## Matching a wanted mean nearest-neighbour distance within crystals of space group Cmmm

Among 10 crystals of space group Cmmm, one with a mean nearest-neighbour distance of 2.40 Å, within 0.03 Å, is sought. Candidates are calculated one at a time with PBEsol in VASP 6.6.1.

The table gives the mean atomic mass, already known, for every candidate.

```
candidate	mean atomic mass (u)
Ni3Pd	70.6
Si3GeO8	23.7
Cs6BrCl5	87.9
InAlN2	42.5
Ta2NbC3	81.8
V4AlGaB4	34.4
NbGe3O8	36.6
HfSnSe4	102.2
Al2CuRu	54.6
NbVS4	45.3
```

In earlier results for crystals of space group Cmmm, the mean nearest-neighbour distance is mostly larger where the mean atomic mass is higher. Candidates are chosen accordingly. For Cs6BrCl5, the first candidate, the mean nearest-neighbour distance is 3.54 Å. Too high, hence a lower mean atomic mass. Si3GeO8, at 23.7 u, gives 1.78 Å. By a straight line through the last two results, the target lies at a mean atomic mass of about 46.3 u. NbVS4 (45.3 u) is nearest and yields 2.33 Å. Since the value is too low, the search moves to a higher mean atomic mass: Al2CuRu (54.6 u), giving 2.55 Å. Mean atomic mass of the wanted crystal, as inferred from the results and the search rule: between 45.3 u and 54.6 u. No untried candidate lies in this range, so the search stops here. The closest value, 2.33 Å, belongs to NbVS4.